At what biaxial strain in the (0001) plane does the strain normal to the plane of GaAs (wurtzite) come to -0.8 %, within 0.1 %? Calculations with PBE in VASP 6.6.1 answer this. The available settings are limited to -2.4, -1.2, +1.2 and +2.4 %.

The first run, at -1.2 %, gives 0.4 %. Our current value is too high, and a crystal that is stretched in a plane usually gets thinner across it. The search therefore moves to +1.2 %, which gives -0.4 %. A linear estimate from the last two runs points to about +2.4 %. The nearest setting we can use is +2.4 %, and it gives -0.7 %. The result falls within the tolerance, so the search is finished after three runs.